Which of the crystals that contain sulfur has the required effective electron mass

In this exercise, the effective electron mass of 11 crystals that contain sulfur is calculated candidate by candidate with r2SCAN+D3(BJ) in VASP, until one is found at 1.300 mₑ within 0.040 mₑ. All structures entered the calculations in the form obtained from an earlier relaxation with r2SCAN.

Earlier work has established the band gap of all candidates. The values are as follows.

```json
[
  {"candidate": "Ge4Se7S (C2)", "band gap (eV)": 2.057},
  {"candidate": "Si2Sn2Se7S (P1)", "band gap (eV)": 2.027},
  {"candidate": "Zn2Cd2SeS3 (R3m)", "band gap (eV)": 0.967},
  {"candidate": "Si3SnSe7S (P1)", "band gap (eV)": 2.272},
  {"candidate": "InCdS2Br (C2/m)", "band gap (eV)": 1.826},
  {"candidate": "Cd4TeSe2S (Pmm2)", "band gap (eV)": 0.825},
  {"candidate": "Cd3HgSe2S2 (Pmm2)", "band gap (eV)": 0.716},
  {"candidate": "SiSn3Se7S (P1)", "band gap (eV)": 1.976},
  {"candidate": "Cd5Te2SeS2 (R3m)", "band gap (eV)": 0.435},
  {"candidate": "CdAg2HgAs2S6 (P1)", "band gap (eV)": 1.645},
  {"candidate": "Zn3HgSe2S2 (Pmm2)", "band gap (eV)": 1.131}
]
```

The choice is guided by a tendency seen in earlier results for crystals that contain sulfur: a larger band gap mostly goes with a larger effective electron mass.

The search starts at Si2Sn2Se7S, whose calculated effective electron mass is 0.861 mₑ. This is too low, so a crystal with a larger band gap is taken next: Si3SnSe7S, with a band gap of 2.272 eV. It gives 1.276 mₑ. For Si3SnSe7S we obtain 1.276 mₑ, which satisfies the condition. This concludes the search after two runs.